For ZrTiN2 (R-3m), the question is which pressure gives a Fermi velocity of 6.666 ×10⁵ m/s, to within 0.030 ×10⁵ m/s. It is answered with PBE calculations in Quantum ESPRESSO. The choice of setting is confined to 0, 5, 10 and 20 GPa.

At 0 GPa, the first result is 6.523 ×10⁵ m/s.

An extreme setting was tried first and gave too low a value. The remaining options all lie on one side, so 5 GPa comes next: 6.681 ×10⁵ m/s.

That meets the target of 6.666 ×10⁵ m/s within the tolerance, and the search stops after two runs.